At which strain along [100] under uniaxial stress does the uniaxial stress of La3NbO7 (Cmcm) come to 4.2 GPa, to within 0.4 GPa? This is answered here by LDA calculations using VASP. Runs are limited to the following settings: -2.4, -1.2, +1.2 and +2.4 %.

A first calculation is made at −2.4 %, with the result −4.1 GPa. A value that is too low has been obtained up to this point. Given that more stretching needs more tensile stress, the next run is made at +1.2 %. The result is 2.2 GPa. From a straight line through the two latest points, the target is expected at about +2.3 %. A run at +2.4 %, the nearest possible setting, gives 4.4 GPa. With this result inside the tolerance, the search is complete after three runs.